## Tuning GaSb (zinc blende) to a wanted lattice parameter a by varying the share of Sb replaced by P

To find the share of Sb replaced by P that brings the lattice parameter a of GaSb (zinc blende) to 6.06 Å (within 0.04 Å), I ran a series of PET-OMat-S calculations with UPET. For this one, runs can be done at 0, 25, 50, 75 and 100 % and nowhere in between.

The first run, at 50 %, gives 5.87 Å.
Too low, but a single run doesn't show the trend. A second run at 0 % gives 6.22 Å.
A linear estimate from the last two runs says about 23 %. So the next run is at 25 %, the nearest available, giving 6.04 Å.
That meets the target within the tolerance, and the search ends here.